The aim is to find the biaxial strain in the (0001) plane at which the density of MgZnO2 (R-3m) reaches 4.926 g/cm³, to within 0.020 g/cm³. The density is calculated with PBE+D3(BJ) in SIESTA 5.4.2. Calculations are available only at the following settings: 0, +1.5, +3 and +4.5 %.

The search begins at 0 %, which gives 5.237 g/cm³. As the result to date is too high, and because stretching a crystal usually lowers its density, the search moves to +1.5 %. This gives 5.129 g/cm³. Drawing a straight line through the last two results gives about +4.3 % for the target. The run is made at +4.5 %, the nearest available setting, and yields 4.930 g/cm³. The result agrees with the target of 4.926 g/cm³ within the tolerance, so the search stops here.

All of the runs mentioned so far are collected below, in the sequence in which they were made.

```
strain (%)	density (g/cm³)
0	5.237
1.5	5.129
4.5	4.930
```